Among 16 crystals that contain nitrogen, we look for one with a band gap of 4.36 eV, within 0.20 eV. The band gap is calculated with revPBE+D3(BJ) in Quantum ESPRESSO 7.5 for one candidate after another. The atomic positions and cell shapes come from an earlier relaxation with PBEsol.

For every candidate the mean atomic mass is known beforehand, and we list it below.

```
candidate,mean atomic mass (u)
AlBAsN (R3m),31.7
Si2GeN4 (P2_1/m),26.4
MgSiN2 (Pna2_1),20.1
K10IN3 (P-6m2),40.0
Si3N4 (P6_3/m),20.0
AlIn5N6 (Cm),57.1
AlBPN (R3m),20.7
In4N3Cl3 (Cm),60.8
Al5GaAs3N3 (P3m1),39.3
Ga4AsN3 (P-43m),49.5
MgGeN2 (R3m),31.2
Cu2BrN (C2),55.3
AlBSbN (R3m),43.4
Ca3SbN (Pm-3m),51.2
K10BrN3 (P-6m2),36.6
Al3In2BN6 (P1),33.8
```

We let earlier results for crystals that contain nitrogen guide the choice. In those, a higher mean atomic mass mostly came with a smaller band gap.

1. Our first candidate, Ga4AsN3, has a band gap of 0.00 eV.
2. Since we are below the target, we choose a crystal with a lower mean atomic mass. Si3N4, at 20.0 u, gives 4.38 eV.

That is close enough to the target of 4.36 eV, so this crystal is our answer.